**Which of the crystals of 5 elements has the wanted elastic constant C12**

You want to know which of 12 crystals of 5 elements comes to an elastic constant C12 of 101.13 GPa, give or take 5.00 GPa. I work through them one at a time with MACE-MPA-0+D3(BJ) in MACE. Here is the formation energy for each candidate, as known from earlier calculations.

| candidate | structure | formation energy (eV/atom) |
|---|---|---|
| ZrSiGePbO8 | I-4 | -2.340 |
| Sc3Al2Ga2InO12 | R3 | -2.933 |
| KLiTaNbO6 | R3 | -2.723 |
| BaSr2Ti4PbO12 | P4/mmm | -3.154 |
| AlIn7Te2Se3S3 | P3m1 | -0.476 |
| LaYScAlO6 | R3 | -3.638 |
| Mg3ZnSi2Sn2O12 | R3 | -2.470 |
| Na2InH4ClO4 | P4/nmm | -1.527 |
| Sc4Al2GaInO12 | R3 | -3.139 |
| Cu2Bi2SeSO2 | P4mm | -0.828 |
| LuAl2CNO | R-3m | -1.770 |
| Na2ScH4ClO4 | P4/nmm | -1.892 |

Among crystals of 5 elements, a higher formation energy mostly goes with a lower elastic constant C12, according to earlier results. That guides which candidate I try.

My first calculation is for Na2ScH4ClO4 and gives 26.93 GPa. That is too low, so I take a crystal with a lower formation energy next: BaSr2Ti4PbO12, whose formation energy is -3.154 eV/atom. It gives 99.69 GPa. This lies within the tolerance, so the search ends with this crystal after two runs.